### Finding the biaxial strain in the (100) plane that gives GeSe (rock salt) the wanted mean nearest-neighbour distance

Goal: the biaxial strain in the (100) plane that brings the mean nearest-neighbour distance of GeSe (rock salt) to 2.810 Å, within 0.002 Å. Each run is a calculation with r2SCAN+rVV10 in VASP. The calculations can be set up at -0.8, 0, +0.8 and +1.6 %, and at no other settings.

Starting at -0.8 %, the calculation gives 2.777 Å. The value so far is too low. Since stretching a crystal usually moves its atoms apart, the next run moves to +0.8 %, which gives 2.804 Å. Closer, but not there yet. I continue to +1.6 % and get 2.810 Å. With this result inside the tolerance, the search is complete after three runs.